### Which strain along [11-20] under uniaxial stress gives the wanted mean nearest-neighbour distance for MgB2 (P6/mmm)

This search looks for the strain along [11-20] under uniaxial stress that gives MgB2 (P6/mmm) a mean nearest-neighbour distance of 2.0267 Å. The tolerance is 0.0006 Å. Each run uses RPBE in SIESTA. Only -1.5, -1, -0.5 and 0 % can be used. Other settings are not available for runs.

A first calculation at 0 % gives 2.0358 Å.

So far the result is too high. Since stretching a crystal usually moves its atoms apart, the search moves to -1 %. That run gives 2.0269 Å. This is within the tolerance. The search ends.